At which biaxial strain in the (0001) plane does the effective hole mass of GaInS2 (P6_3mc) reach 0.43 mₑ, within 0.01 mₑ? This is determined here through r2SCAN+D3(BJ) calculations in VASP. Results can be obtained at -1.5, 0, +1.5 and +3 %. Intermediate or additional settings are not available.

A first calculation is made at 0 %, with the result 0.40 mₑ. The first value lies below the target. To determine which way to proceed, a second calculation is made at −1.5 %, giving 0.43 mₑ. The target is thereby reached within the tolerance, which ends the search after a total of two runs.